In this example we had 10 crystals that contain phosphorus and wanted to find one with a volume per atom of 25.748 Å³, within 0.500 Å³. We calculated the volume per atom with PET-OMat-S in UPET, one candidate at a time.

The mean atomic mass of each candidate was known beforehand and is listed below.

| candidate | mean atomic mass (u) |
|---|---|
| CaFePF (P4/nmm) | 36.5 |
| AlGaPN (Pm) | 35.4 |
| Nb2W2As3P5 (Cm) | 77.8 |
| Ga2In2Sb3P (R3m) | 95.7 |
| Y2AlGaP4 (Cm) | 49.8 |
| In5SbP4 (R3m) | 82.0 |
| In2B4P3N3 (Cm) | 34.0 |
| W2P3N (Cm) | 79.1 |
| AlInSbP (P3m1) | 73.6 |
| AlIn3As3P (R3m) | 78.4 |

Among crystals that contain phosphorus, a higher mean atomic mass had mostly gone together with a larger volume per atom in earlier results. This pattern helped us decide which candidate to try. The first candidate was In5SbP4, and its volume per atom came out as 28.272 Å³. We were above the target. Following the rule of thumb, we tried AlInSbP, whose mean atomic mass of 73.6 u is lower. The result was 27.951 Å³. Since the value was too high, the next candidate needed a lower mean atomic mass. We took CaFePF (36.5 u), which gave 14.924 Å³. Too low. We moved to a crystal with a higher mean atomic mass and chose Y2AlGaP4, at 49.8 u. Its result was 25.820 Å³. The value lay within the tolerance, so this crystal was the one, and the search was complete after four runs.